**Surface energy among films with (001) faces that contain boron**

Among 8 films with (001) faces that contain boron, a crystal with a surface energy within 0.06 J/m² of 3.72 J/m² is sought. Each candidate is calculated in turn with PET-MAD-S 1.6, using UPET 0.3.1.

For each candidate, the mean nearest-neighbour distance from earlier calculations is given in the table.

| candidate | crystal structure | film | mean nearest-neighbour distance (Å) |
|---|---|---|---|
| ThRu2B2(001) | Fddd | 10.0 Å | 2.187 |
| TaB(001) | Cmcm | 6.3 Å | 2.060 |
| ScB12(001) | Fm-3m | 7.4 Å | 1.725 |
| WB(001) | Cmcm | 7.8 Å | 2.048 |
| LaB12(001) | Fm-3m | 11.4 Å | 1.777 |
| Co2MoB4(001) | Immm | 18.5 Å | 1.921 |
| Pd3B(001) | Pnma | 9.7 Å | 2.095 |
| ZrB12(001) | Fm-3m | 11.1 Å | 1.745 |

Among films with (001) faces that contain boron, a larger mean nearest-neighbour distance has mostly gone with a lower surface energy in earlier results, and the search uses this as a guide.

A first calculation for Pd3B(001) gives 1.48 J/m². The result falls short of the target. The next candidate therefore has a smaller mean nearest-neighbour distance: ScB12(001) (1.725 Å), which gives 3.83 J/m². A linear estimate from the last two results places the target near a mean nearest-neighbour distance of 1.742 Å. The closest remaining candidate is ZrB12(001), at 1.745 Å, with 3.73 J/m². This result lies within the tolerance, so this crystal is the one looked for.